Goal: a transverse speed of sound of 3.60 km/s for V3Ni (Pm-3n), within 0.04 km/s, by choosing the share of V replaced by Nb. Method: r2SCAN, run in the unnamed code. Only the settings 0, 16.7, 66.7, 83.3 and 100 % are open to us.

The first run, at 66.7 %, gives 3.23 km/s.

We are below the target. To learn the direction, a second run is needed. At 83.3 % it gives 3.17 km/s.

Wrong direction. The run at 16.7 %, on the opposite side, yields 3.63 km/s.

This meets the target within the tolerance. The search took three runs.

Interpolation gives about 20.4 % as the setting for exactly 3.60 km/s.